For IrMoO5 (Amm2), the thickness of a film with (010) faces is varied until the work function comes within 0.020 eV of 5.774 eV, with each setting calculated in the unnamed plane-wave code at the r2SCAN level. The geometries are those obtained from an earlier relaxation with PBE. The available settings are limited to 3.9, 5.9, 7.9 and 9.9 Å, and no runs are possible at other values.

Starting at 5.9 Å, the first result is 5.630 eV. This value is below the target. Since the direction of the required change cannot be inferred from a single run, a second run is made at 3.9 Å, which gives 5.782 eV. This result is accepted as within the tolerance, and the search is concluded.